The aim is to find the pressure that brings the mean nearest-neighbour distance of LiHf2BiO6 (I-42m) to 2.098 Å, within 0.003 Å. We answer this with CHGNet 0.3.0 in the chgnet package. The available settings are limited to 0, 4, 8 and 16 GPa.

At 0 GPa, the first calculation yields 2.159 Å. We know that pressure usually brings the atoms closer together. As the present value is too high, the search continues with 4 GPa and obtains 2.140 Å. From a straight line through the two most recent runs, the target lies at roughly 12.8 GPa. At 16 GPa, the closest available setting, we find 2.098 Å. This value is within the tolerance, which ends the search.